For Al3GaAsP3 (R3m), the strain along [0001] under uniaxial stress giving a band gap of 1.32 eV within 0.01 eV is sought by calculation (LDA, CP2K 2026.2). Before these calculations, each structure was relaxed with PBEsol. Available settings for the runs: 0, +1, +2 and +3 %. No other values can be run.

Starting at 0 %, the result is 1.36 eV. The starting setting was the end of the available range, and its value was too high. The search can move in one direction only. Next: +2 %, giving 1.26 eV. Straight-line estimate: +0.8 %. Next run at the nearest available setting, +1 %. Result 1.32 eV. That meets the target 1.32 eV within tolerance. Search stopped after three runs.